I wanted to find which of 9 crystals that contain mercury has an effective hole mass of 0.19 mₑ, within 0.01 mₑ, calculating the effective hole mass for one candidate at a time with PBE in SIESTA 5.4.2. The crystal structures were relaxed beforehand with r2SCAN. For each candidate, the band gap from earlier calculations is as follows.

| candidate | structure | band gap (eV) |
|---|---|---|
| In2HgSe4 | I-4 | 0.81 |
| AgHgAsS3 | Cc | 1.33 |
| GaInHgSe4 | I-4 | 0.99 |
| Cd2HgSeS2 | Cm | 0.51 |
| GaIn3Hg2Se8 | C2 | 0.88 |
| Ga2HgSe4 | I-4 | 1.18 |
| MgZnCd6Hg2Se10 | P1 | 0.53 |
| MgCd3HgSe5 | Cm | 0.65 |
| ZnCd3HgSe5 | Cm | 0.41 |

For crystals that contain mercury, earlier results show that a larger band gap mostly goes with a larger effective hole mass, and I choose the next candidate on that basis.

1. I started with ZnCd3HgSe5 and obtained 0.13 mₑ.
2. Since the value falls short of the target, I took MgZnCd6Hg2Se10, whose band gap is larger at 0.53 eV. The result was 0.16 mₑ.
3. By a linear estimate from the last two results, the target corresponds to a band gap near 0.65 eV. The closest candidate left is MgCd3HgSe5, at 0.65 eV. It gave 0.19 mₑ.

This is the crystal the search was meant to find, and no further candidates need checking.